# How strain along [100] under uniaxial stress controls the transverse strain of TiWMo2Te8 (Pmm2)

At what strain along [100] under uniaxial stress does the transverse strain of TiWMo2Te8 (Pmm2) reach 0.235 %, within 0.050 %? Calculations with rev-vdW-DF2 in VASP answer this. Each run must use one of the listed settings. These are -1.5, -0.75, +0.75 and +1.5 %.

First try: -1.5 %. This gives 0.532 %.
We know that a crystal that is stretched in one direction usually shrinks across it. The current value is too high. This points to -0.75 % as the next setting. The result is 0.225 %.
Close enough. The target of 0.235 % is reached, and the search ends after two runs.
Interpolating between the runs, the value would be exactly 0.235 % near -0.774 %.